Solution: tuning the transverse speed of sound of HfC (rock salt) through the share of Hf replaced by Nb

Here I determine the share of Hf replaced by Nb at which HfC (rock salt) reaches a transverse speed of sound of 4.03 km/s, within 0.03 km/s, by calculation with PET-OMAD-S in UPET 0.3.1. Runs are only possible at 0, 25, 50, 75 and 100 %.

My first calculation is at 50 %, and the result is 3.88 km/s. Too low. I need a second run to see which way to move, and at 0 % I obtain 3.52 km/s. A linear estimate from the last two runs puts the target at about 71 %. I use the nearest setting, 75 %, and obtain 4.05 km/s. This is within the tolerance, so the search ends here after three runs.